At what thickness of a hydrogen-capped film with (110) faces does Si (diamond) reach an electron affinity of 3.242 eV, within 0.040 eV? Calculations with HSE06@PBE in GPAW can answer that, as follows. Before these calculations, the structures had been relaxed with a different method, PBEsol. Only the following settings can be run: 3.8, 5.8, 7.7 and 9.6 Å.

Starting at 5.8 Å, the calculation gives 3.074 eV. The result falls short of the target, but one point gives no direction. A run at 3.8 Å gives 2.645 eV. The direction was wrong. Going the other way, to 7.7 Å, the result is 3.265 eV. That is within tolerance of the target, so the search stops here.